The task is to find the biaxial strain in the (001) plane at which the volume per atom of ZrO2 (Pca2_1) reaches 11.753 Å³, within 0.030 Å³. This is answered by calculations with rigid-ion Morse in LAMMPS. The settings for which runs can be made are limited to -2, -1, 0, +1 and +2 %. Values between or beyond these cannot be calculated.

The search begins at -1 %, where the result is 11.257 Å³. It is known that stretching a crystal usually gives it more volume. As the value so far is too low, the next setting lies on the side this indicates, and the run at 0 % gives 11.414 Å³. Drawing a straight line through the last two points puts the target near +2.2 %. The next run is therefore made at +2 %, the nearest available setting, and gives 11.737 Å³. The target is thus met within the tolerance, and the search concludes after three runs.

A complete list of the runs, given in the order in which they were performed, is provided in the table below.

```
strain (%),volume per atom (Å³)
-1,11.257
0,11.414
2,11.737
```